One at a time, candidates from 8 crystals of space group C222 are calculated with PBEsol in VASP 6.6.1 until one shows a Fermi velocity of 10.32 ×10⁵ m/s, within 0.20 ×10⁵ m/s.

The table below lists the mean nearest-neighbour distance of each candidate, taken from calculations made earlier.

| candidate | mean nearest-neighbour distance (Å) |
|---|---|
| SiGePb2 | 2.8713 |
| InPd2Ge | 2.6053 |
| Ti2SiGe | 2.5031 |
| InBSb2 | 2.5707 |
| InAlSb2 | 2.8622 |
| SiGeSn2 | 2.7768 |
| AlPd2Ge | 2.5376 |
| In2SbAs | 2.8702 |

Previous results for crystals of space group C222 show mean nearest-neighbour distance and Fermi velocity rising mostly together, those with a larger mean nearest-neighbour distance having a higher Fermi velocity. This guides the selection. First, In2SbAs is calculated. Its Fermi velocity comes out as 9.91 ×10⁵ m/s. To raise the value, a crystal with a larger mean nearest-neighbour distance is needed. SiGePb2, with 2.8713 Å, gives 10.50 ×10⁵ m/s. The value matches 10.32 ×10⁵ m/s within the tolerance, so this is the crystal sought.